### Search among point defects in crystals that contain magnesium for a given change in volume per atom

Sought among 10 point defects in crystals that contain magnesium: a change in volume per atom of 1.37 %, within 0.20 %. Candidates are calculated one at a time with PBE+D3 in SIESTA. The distance to the site's neighbours of the candidates, from earlier calculations:

```
candidate   crystal structure                                             defect  mean distance to neighbours (Å)
MgZn2CdO4                 R3m                                            6.25% P                           2.3834
MgZn5O6                  P3m1                                            16.7% N                           2.0429
MgSiN2                   R-3m                         Au-doped, cell of 28 atoms                           2.2838
MgZn3O4                 I-42m                         Al-doped, cell of 32 atoms                           1.8260
MgCdI2Br2                Pmm2                                             25% Te                           2.8048
MgZn4O5                 I-4m2                                             10% Cl                           2.4250
Mg6ZnSnO8                C2/m                                           16.7% Al                           1.9441
MgZnO2                     Cm  11.1% La, −2% biaxial strain in the (10-10) plane                           2.2663
Mg2Hg2SeS3               P3m1                                           12.5% Al                           2.3222
Mg2Zn3O5                  R3m                                            6.67% N                           1.9677
```

Earlier results for point defects in crystals that contain magnesium show that a larger distance to the site's neighbours mostly goes with a larger change in volume per atom. This guides the choice of candidates. Candidate 1 is MgZn4O5 with 10% Cl, with a change in volume per atom of 7.34 %. The value is above the target, so the next candidate has a smaller distance to the site's neighbours. This is Mg6ZnSnO8 with 16.7% Al (1.9441 Å), which gives 1.29 %. Close enough to 1.37 %, so this is the crystal sought.